Here it is shown how one of 13 crystals of two elements can be found with a band gap within 0.30 eV of 2.77 eV. Each calculation is made with B3LYP in the unnamed code and covers a single candidate.

The following table lists the mean atomic mass of each candidate, which is already known.

\begin{tabular}{lrr}
\hline
candidate & structure & mean atomic mass (u) \\
\hline
TlI & CsCl type & 165.6 \\
K2O & antifluorite & 31.4 \\
Na2S & antifluorite & 26.0 \\
TaO & P6/mmm & 98.5 \\
SiO2 & P4\_12\_12 & 20.0 \\
InN & zinc blende & 64.4 \\
YN & zinc blende & 51.5 \\
K2Te & antifluorite & 68.6 \\
NiF2 & rutile & 32.2 \\
Na2O & antifluorite & 20.7 \\
SrF2 & fluorite & 41.9 \\
Na2Te & antifluorite & 57.9 \\
Be2C & antifluorite & 10.0 \\
\hline
\end{tabular}

In earlier results for crystals of two elements, crystals with a higher mean atomic mass mostly showed a smaller band gap. Candidates are therefore picked with this trend in mind.

To begin with, the band gap of Na2O is calculated. It is 3.81 eV.

The result lies above the target. For this reason SrF2 is taken next, as its mean atomic mass is higher (41.9 u). A value of 9.23 eV is obtained.

The rule of thumb does not hold for SrF2: its result has moved away from the target. Other factors besides mean atomic mass must play a part, and the search is continued. A higher mean atomic mass should bring the value down, so TlI is chosen, with 165.6 u. Its result is 2.76 eV.

This crystal is therefore the one that was looked for, and the search is complete.